# Films with (010) faces: selection by electron affinity

Calculations with PBEsol in CP2K 2026.2 are made for one candidate at a time to find which of 10 films with (010) faces has an electron affinity of 4.86 eV to within 0.10 eV. Starting point: mean nearest-neighbour distance per candidate, from earlier calculations.

| candidate | crystal structure | film | mean nearest-neighbour distance (Å) |
|---|---|---|---|
| In6SbAs5(010) | Cm | 6.5 Å | 2.6716 |
| Hf3TiO8(010) | Immm | 10.0 Å | 1.9522 |
| V2CdO6(010) | C2/m | 3.6 Å | 1.7470 |
| HfSnO4(010) | P2_1/m | 5.2 Å | 2.0299 |
| LaTaO4(010) | P2/c | 11.3 Å | 1.9753 |
| AlIn2As2P(010) | Imm2 | 18.7 Å | 2.4984 |
| HfSiO4(010) | Cmmm | 9.8 Å | 1.8575 |
| GeSnO4(010) | Cmmm | 10.0 Å | 1.9605 |
| BaSrSn2S4(010) | – | 12 Å, Sr at the surface | 2.7095 |
| In3Sb2P(010) | Imm2 | 13.4 Å | 2.6598 |

Guiding rule, from earlier results for films with (010) faces: the mean nearest-neighbour distance and the electron affinity mostly move in opposite directions, so a larger mean nearest-neighbour distance points to a smaller electron affinity.

The search begins with AlIn2As2P(010), for which the result is 4.18 eV. The value falls short of the target. Next is HfSnO4(010), which has a smaller mean nearest-neighbour distance (2.0299 Å). Result: 4.85 eV. This is the crystal that was looked for, and the search ends.